Among 14 crystals of space group Pm-3n, we want one with a shear modulus of 108 GPa, accepting a deviation of up to 4 GPa. The candidates are run one by one with PBEsol in Quantum ESPRESSO.

Previous calculations supply the mean nearest-neighbour distance of each candidate. They are summarised in the following table.

| candidate | mean nearest-neighbour distance (Å) |
|---|---|
| V3Co | 2.361 |
| V3Pt | 2.446 |
| Cr3Si | 2.298 |
| AlMo3 | 2.531 |
| TiMo3 | 2.566 |
| AgMo3 | 2.565 |
| W3Si | 2.522 |
| Hf3Ge | 2.766 |
| Ta3Sb | 2.697 |
| Ti3Cu | 2.535 |
| Mo3Si | 2.500 |
| Zr3Hg | 2.840 |
| Al3Pt | 2.541 |
| Nb3Os | 2.629 |

For crystals of space group Pm-3n, previous results suggest that the mean nearest-neighbour distance and the shear modulus tend to move in opposite directions: a larger mean nearest-neighbour distance mostly means a lower shear modulus. The search makes use of this.

1. For the first candidate, Zr3Hg, the result is 66 GPa.
2. Since the value is too low, we picked Ta3Sb, which has a smaller mean nearest-neighbour distance of 2.697 Å. The result is 92 GPa.
3. The last two results define a straight line that reaches the target at a mean nearest-neighbour distance of about 2.609 Å. Among those left, Nb3Os is closest (2.629 Å), and its result is 96 GPa.
4. A straight line through the last two results puts the target at a mean nearest-neighbour distance of about 2.425 Å. Of the remaining candidates, V3Pt (2.446 Å) comes nearest, and it gives 107 GPa.

That matches the target of 108 GPa within the tolerance, and the search ends after four runs.